Here the question was which of 14 crystals of space group P2_1/c reaches a band gap of 6.633 eV, to within 0.200 eV. The candidates were done one after another with PBE0@PBE in GPAW 26.7.0. For the crystal structures, a relaxation with another method, PBEsol, was done first.

The mean atomic mass of every candidate was known beforehand. Here it is:

| candidate | mean atomic mass (u) |
|---|---|
| HfSiO4 | 45.1 |
| OsSbSe | 130.3 |
| Sr2CaWO6 | 49.5 |
| CsBSe3 | 76.1 |
| BaGa2As2 | 85.3 |
| CsHSO4 | 32.9 |
| CaGa2As2 | 65.9 |
| Sn2P2O7 | 37.4 |
| ZrO2 | 41.1 |
| SrMgO4 | 29.3 |
| ZrSe2 | 83.1 |
| CaMgO4 | 21.4 |
| HfO2 | 70.2 |
| SrGa2As2 | 75.4 |

A helpful pattern from earlier work on crystals of space group P2_1/c is that those with a higher mean atomic mass mostly have a smaller band gap. We can use that to decide which candidate to try.

I started with ZrO2, which gives 6.312 eV.

Too low, so the next choice is a crystal whose mean atomic mass is lower. That is Sn2P2O7, at 37.4 u, and it comes out at 4.959 eV.

This time the rule of thumb failed: Sn2P2O7 ended up further from the target. Clearly there is more to it than the mean atomic mass, but the search continues. Since the value falls short, the next candidate is CaMgO4, whose mean atomic mass of 21.4 u is lower. The result is 6.586 eV.

This crystal is the answer, since its result is within the tolerance of the target.